Calculations with AM05 in SIESTA are used to find the share of Hg replaced by Pb at which HgS (zinc blende) has a density of 5.48 g/cm³, within 0.10 g/cm³. Calculations can be carried out at 0, 25, 50, 75 and 100 % and at no other settings.

The initial calculation is performed at 50 % and yields 6.51 g/cm³. This is too high, and one run does not show which way to go, so a second run is made at 75 %. It gives 5.98 g/cm³.

A linear estimate from the last two runs places the target at about 99 %. The run is made at 100 %, the nearest available setting, and gives 5.50 g/cm³. This is within the tolerance, and the search ends after three runs.